Calculations with PBE, performed with CP2K 2026.2, are used to establish at which biaxial strain in the (0001) plane the volume per atom of MgCd2O3 (P-3m1) comes to 12.037 Å³ within 0.030 Å³. The settings open to calculation are restricted to -2, -1, 0, +1 and +2 %.

A first calculation is made at 0 %, giving 12.341 Å³.
Because the current result is too high and stretching a crystal usually gives it more volume, the search proceeds to −1 %. The value found there is 12.196 Å³.
If the last two runs are joined by a straight line, the target is reached at about −2.1 %. The nearest setting that can be used is −2 %, where the value is 12.042 Å³.
The deviation from the target of 12.037 Å³ is within the tolerance, so the search stops here, after three runs in all.